**Search among films that contain palladium by maximum atomic spin moment**

Using VASP and r2SCAN, the maximum atomic spin moment of 11 films that contain palladium is calculated one candidate at a time until a value of 1.0 μB within 0.1 μB is found. All structures had previously been relaxed using PBEsol.

The density of states near the Fermi level of each candidate is known from earlier calculations and is listed below.

```
candidate,crystal structure,film,DOS within 0.2 eV of the Fermi level (states/eV per atom)
MnFeNiPd(110),P4mm,7.6 Å,0.55
CrCo2Pd3O6(010),C2/m,12.8 Å,0.25
Ni2Pd(100),Immm,6.5 Å,1.13
Mn2CoPd(110),P4/mmm,4.1 Å,0.60
Co3Pd2Ir(100),–,"8 Å, Ir at the surface",0.83
FePd(110),P4/mmm,9.4 Å,0.68
MnPd(110),CsCl type,17.4 Å,0.43
CoNiPd2(110),Pmmm,8.5 Å,0.94
NiPd(11-20),WC type,6.6 Å,0.77
Co2NiPd(110),Pmmm,4.2 Å,0.86
CoPdSn2(10-10),P-3m1,3.4 Å,0.62
```

Earlier results for films that contain palladium show that those with a higher density of states near the Fermi level mostly have a smaller maximum atomic spin moment. For films that contain palladium, this is used to guide the choice.

The first candidate is Mn2CoPd(110), with a calculated maximum atomic spin moment of 3.9 μB. With the result too high, Ni2Pd(100) is calculated next, as its density of states near the Fermi level of 1.13 states/eV per atom is higher. The value obtained is 1.0 μB. The target of 1.0 μB is met, so this is the crystal that was looked for.